We look for a crystal among 14 crystals of two elements with a band gap of 1.454 eV, to within 0.300 eV. Each candidate is calculated separately, using HSE06 in VASP. We did not relax the structures with the same method: that step was done with r2SCAN. For every candidate, the mean atomic mass is known beforehand and given below.

| candidate | structure | mean atomic mass (u) |
|---|---|---|
| Nb3Sb | Pm-3n | 100 |
| IrP2 | P2_1/c | 85 |
| CdS | wurtzite | 72 |
| Cu3Bi | Pmmn | 100 |
| InAs | rock salt | 95 |
| CuBr | zinc blende | 72 |
| SrCl2 | Pnnm | 53 |
| WO3 | P4/nmm | 58 |
| HgSe | P6_3/mmc | 140 |
| GeSe | rock salt | 76 |
| CaCl2 | Pnma | 37 |
| NbS | P6_3/mmc | 62 |
| VSe | WC type | 65 |
| CO2 | C2/c | 15 |

Earlier results for crystals of two elements show that those with a higher mean atomic mass mostly have a smaller band gap. This guides which candidate to try next.

1. First up is CO2, with a result of 9.153 eV.
2. Since the value is too high, we pick InAs, whose mean atomic mass is higher at 95 u. The calculation gives 0.000 eV.
3. The linear estimate from the last two results is a mean atomic mass of about 82 u. We take IrP2, the nearest candidate left with 85 u, and obtain 1.197 eV.

This is the crystal the search was looking for.